**Finding the biaxial strain in the (0001) plane that gives HfSiC2 (R3m) the wanted in-plane stress**

Calculations with SevenNet 0.13.0 at the SevenNet-l3i5+D3(BJ) level are employed to determine the biaxial strain in the (0001) plane at which the in-plane stress of HfSiC2 (R3m) equals 9.367 GPa within 1.000 GPa. It should be kept in mind that the available settings are limited to -3, -1.5, +1.5 and +3 %.

A calculation at −3 % provides the starting value of −11.421 GPa. The result so far was too low, and since more stretching needs more tensile stress, the next run used +1.5 %, which gave 4.764 GPa.

Drawing a straight line through the last two points suggests roughly +2.8 %, so the run is made at the nearest setting, +3 %, which yields 8.715 GPa. The result is therefore close enough to the target, and the search concluded after three runs.